# Selecting from crystals that contain scandium by longitudinal speed of sound

Calculations with PET-MAD-S 1.6 in UPET, done for one candidate at a time, are used to find which of 10 crystals that contain scandium has a longitudinal speed of sound of 7.9 km/s, within 0.2 km/s. Earlier calculations give the following values of volume per atom for the candidates.

| candidate | structure | volume per atom (Å³) |
|---|---|---|
| YSc4AlN6 | P2/m | 11.43 |
| Sc2InF9 | Cmmm | 16.83 |
| ScGaAu | P6_3mc | 18.46 |
| Sc3HfN4 | Pm-3m | 11.32 |
| BaScGeH | P-6m2 | 22.93 |
| NaSc2AgTeSe3 | Pmmm | 22.86 |
| ScInO3 | P6_3/mmc | 12.78 |
| Sc2InN3 | P-3m1 | 11.69 |
| Sc2GeS | R-3m | 19.49 |
| ScAl3C3 | P6_3/mmc | 11.62 |

For crystals that contain scandium, earlier results point to a trend: a larger volume per atom mostly comes with a lower longitudinal speed of sound. The choice of candidates follows it. Starting with BaScGeH, the calculation gives 4.4 km/s. This is too low, so a crystal with a smaller volume per atom comes next: ScInO3, whose volume per atom is 12.78 Å³. It gives 6.8 km/s. For YSc4AlN6, chosen for its smaller volume per atom of 11.43 Å³ after a result that was too low, the calculation gives 9.1 km/s. The last two results, joined by a straight line, point to a volume per atom of about 12.13 Å³. Taking Sc2InN3 (11.69 Å³), the closest remaining, gives 7.9 km/s. Since the result falls within the tolerance of the target, this crystal is the answer and the search ends.